Among 11 crystals of space group P-3m1, the target is a bulk modulus of 54 GPa to within 10 GPa. Calculations use MACE-MPA-0 in MACE and treat one candidate at a time.

The candidates and their mean nearest-neighbour distances, as obtained in earlier calculations, are as follows.

| candidate | mean nearest-neighbour distance (Å) |
|---|---|
| Ba3Ta2PbO9 | 2.1999 |
| SiGe | 2.4027 |
| Fe3Co6Si2Ge | 2.4179 |
| TiMo3N4 | 2.1610 |
| Mn3Ga2Co6Si | 2.4250 |
| MgBe2As2 | 2.4096 |
| HfTa2N3 | 2.2186 |
| MnZnTe2 | 2.8967 |
| Ca2ZnO3 | 2.3122 |
| Hf2TaC2N | 2.2619 |
| Ga3Ag2 | 2.6869 |

The search draws on a trend seen earlier for crystals of space group P-3m1: a larger mean nearest-neighbour distance mostly comes with a lower bulk modulus.

For MgBe2As2, the first candidate, the bulk modulus comes out at 81 GPa.

To bring the value down, Mn3Ga2Co6Si is chosen for its larger mean nearest-neighbour distance of 2.4250 Å. It yields 181 GPa.

Against expectation, Mn3Ga2Co6Si moves the result away from the target. The mean nearest-neighbour distance is therefore not the only factor, and further candidates follow. To bring the value down, Ga3Ag2 is chosen for its larger mean nearest-neighbour distance of 2.6869 Å. It yields 58 GPa.

With this result the crystal in question is found, after three runs.